Among 9 crystals of space group P2/c that contain oxygen, we look for a crystal whose band gap equals 2.3 eV within 0.1 eV. Each candidate is calculated in turn with PBEsol in VASP. Before these calculations, the crystal structures are relaxed with PBE.

Each candidate's mean atomic mass, known in advance, appears in the table below.

| candidate | mean atomic mass (u) |
|---|---|
| Mg2SO4 | 20.7 |
| HfSnO4 | 60.2 |
| ZrGeO4 | 38.0 |
| Cd2SO4 | 45.8 |
| HfGeO4 | 52.5 |
| Zn2SO4 | 32.4 |
| ZrSiO4 | 30.6 |
| ScTaO4 | 48.3 |
| Mn2SO4 | 29.4 |

We rely on earlier results for crystals of space group P2/c that contain oxygen, in which a higher mean atomic mass mostly accompanies a larger band gap, to select among the candidates.

Starting with HfGeO4, we find a band gap of 3.7 eV.

This is too high, so we turn to a crystal with a lower mean atomic mass: ZrGeO4, with 38.0 u, gives 3.3 eV.

Being above the target, this points to a crystal with a lower mean atomic mass, and Mn2SO4, at 29.4 u, yields 0.3 eV.

The last two results place the target at a mean atomic mass of about 35.1 u on a straight line. Nearest among the remaining crystals is Zn2SO4 (32.4 u), which gave 2.3 eV.

This crystal meets the requirement, and no further candidates need checking.